The question here is at which biaxial strain in the (001) plane the band gap of TaNbAl2O8 (Cm) comes within 0.006 eV of 4.405 eV. I answered it with mBJ calculations in VASP 6.6.1. All calculations start from structures that I relaxed earlier with PBE. The answer has to come from runs at -1.5, -0.75, 0, +0.75 and +1.5 %, as I cannot run at any other setting.

At +0.75 %, the first run gives 4.343 eV.

That is too low, and one run does not show which way to go, so I made a second run at 0 %. It gives 4.374 eV.

The linear estimate from the last two runs is about -0.75 %. I used -0.75 %, the nearest setting available, and it gives 4.406 eV.

That result lies close enough to the target of 4.405 eV, and the search stops after three runs.

The following table repeats each run described above, in the sequence in which it was made.

| strain (%) | band gap (eV) |
|---|---|
| 0.75 | 4.343 |
| 0 | 4.374 |
| -0.75 | 4.406 |